The aim is to find the biaxial strain in the (100) plane at which ZnCd6Te6S (Cm) has a density of 5.64 g/cm³, to within 0.01 g/cm³. Each run uses PET-OMat-S+D3(BJ) in UPET. Results can be obtained at -0.5, 0, +0.5 and +1 %, but not at intermediate settings.

A first calculation at 0 % yields 5.67 g/cm³. So far the result is too high. It is known that stretching a crystal usually lowers its density. The search therefore moves to +0.5 %, which gives 5.64 g/cm³. The target was 5.64 g/cm³. This result is within the tolerance, so no further run is needed.